Using PBEsol0 in VASP, the band gap was computed candidate by candidate to find, among 11 crystals of three elements, one at 1.63 eV within 0.20 eV. Structural relaxation had been performed beforehand with LDA.

The mean atomic mass, already known for every candidate, is listed in the following table.

| candidate | mean atomic mass (u) |
|---|---|
| NaLi2Bi (Heusler) | 61.5 |
| ZrHfO4 (P-4m2) | 55.6 |
| SiGeO4 (Pmn2_1) | 27.5 |
| NaLi2Sb (Heusler) | 39.7 |
| Cd2TeSe (R3m) | 107.8 |
| CaClF (P4/nmm) | 31.5 |
| Sn4Te3Se (R-3m) | 117.1 |
| ZrTiO4 (P-4m2) | 33.8 |
| NaBr2F (P4/mmm) | 50.4 |
| GeSnO4 (Pmn2_1) | 42.6 |
| CuBSe2 (I-42d) | 58.1 |

For crystals of three elements, earlier results indicated that the band gap was mostly smaller when the mean atomic mass was higher. The choice of candidates followed this trend.

We began with CaClF, which gave 7.80 eV. The result exceeded the target, so a candidate with a higher mean atomic mass was calculated next. For Cd2TeSe, with 107.8 u, the result was 1.68 eV. This crystal was accordingly the one sought, and no further candidates were examined after two runs.